Worked example: searching crystals that contain oxygen for a given band gap

Problem: which of 13 crystals that contain oxygen has a band gap of 6.90 eV, within 0.20 eV? The band gap is calculated for one candidate at a time with G0W0@PBE in VASP. Structural relaxation was not part of these runs: it had been done before with PBE. The candidates, with their known mean atomic mass, are:

| candidate | mean atomic mass (u) |
|---|---|
| Sr2CaMoO6 (Fm-3m) | 40.73 |
| NaAlO2 (R-3m) | 20.49 |
| BaO2 (I4/mmm) | 56.44 |
| Cu2O (Pn-3m) | 47.70 |
| SiGeN2O (Cc) | 28.95 |
| Ca2SiO4 (I4/mmm) | 24.61 |
| BaTiO3 (P4mm) | 46.64 |
| BaZr2PbO6 (Pmm2) | 62.30 |
| Sr2SnO4 (I4/mmm) | 51.14 |
| Na2LiC3N3O3 (Cm) | 14.91 |
| TaBiO4 (Cmmm) | 75.65 |
| AlGaO3 (C2/m) | 28.94 |
| AlGa2InO6 (P-3m1) | 37.72 |

To guide the choice, we use a trend from earlier results for crystals that contain oxygen: those with a higher mean atomic mass mostly have a smaller band gap.

1. For Na2LiC3N3O3, the first candidate, the result is 7.63 eV.
2. To bring the value down, NaAlO2 is calculated (mean atomic mass 20.49 u, higher): 7.35 eV.
3. A straight line through the last two results puts the target at a mean atomic mass of about 29.46 u. Of the remaining candidates, SiGeN2O (28.95 u) comes nearest and gives 5.75 eV.
4. By a straight line through the two latest results, the target lies near a mean atomic mass of 22.87 u. Trying Ca2SiO4 (24.61 u) gives 6.79 eV.

This is the crystal we were looking for, so the search ends.